The goal is a maximum zone-centre phonon frequency without LO shift of 372.1 cm⁻¹ for ZnAg2SnS4 (I-4), within 2.0 cm⁻¹. We look for the pressure that gives it. The runs use HSE06 in the unnamed plane-wave code. Nothing between the listed points is computed. The available settings are 0, 2, 4 and 8 GPa.

The search begins at 0 GPa, which gives 346.3 cm⁻¹. At the extreme setting used first, the computed value is too low. The remaining settings lie on a single side, and 2 GPa is taken next. It gives 359.1 cm⁻¹. From a straight line through the last two runs, the target sits at roughly 4.0 GPa. Running at 4 GPa, the closest option, gives 371.1 cm⁻¹. This meets the target 372.1 cm⁻¹ within the tolerance. No more runs are needed.